Here the question is which of 12 crystals that contain zinc has a mean nearest-neighbour distance of 2.5478 Å, within 0.0300 Å. To answer it, I calculate the mean nearest-neighbour distance with PBEsol in the unnamed plane-wave code, one crystal at a time. The table below gives the mean atomic mass of each candidate, which is known in advance.

```json
[
  {"candidate": "Zn5Se2S3", "structure": "R3m", "mean atomic mass (u)": 58},
  {"candidate": "CaZn5CdFe5", "structure": "P3m1", "mean atomic mass (u)": 63},
  {"candidate": "CdZnS2", "structure": "R3m", "mean atomic mass (u)": 60},
  {"candidate": "Zn2CdSeS2", "structure": "Cmc2_1", "mean atomic mass (u)": 64},
  {"candidate": "Mg3Zn3SeS5", "structure": "P3m1", "mean atomic mass (u)": 42},
  {"candidate": "Zn3CdS4", "structure": "P-4m2", "mean atomic mass (u)": 55},
  {"candidate": "HfZnO3", "structure": "R-3", "mean atomic mass (u)": 58},
  {"candidate": "HfZnBi", "structure": "P4/mmm", "mean atomic mass (u)": 151},
  {"candidate": "HfZn4SiO8", "structure": "I-4", "mean atomic mass (u)": 43},
  {"candidate": "MnZnO3", "structure": "R32", "mean atomic mass (u)": 34},
  {"candidate": "ZnCdTeSe", "structure": "Pmm2", "mean atomic mass (u)": 96},
  {"candidate": "Mg2ZnHgTe2S2", "structure": "Fmm2", "mean atomic mass (u)": 79}
]
```

For crystals that contain zinc, earlier results suggest that the mean nearest-neighbour distance is mostly larger where the mean atomic mass is higher. I let this guide the search.

For MnZnO3, the first crystal I calculate, the result is 1.9095 Å.

Too low, so the next candidate should have a higher mean atomic mass. I pick ZnCdTeSe, with 96 u, which gives 2.5612 Å.

This is the crystal I was looking for, so the search ends here.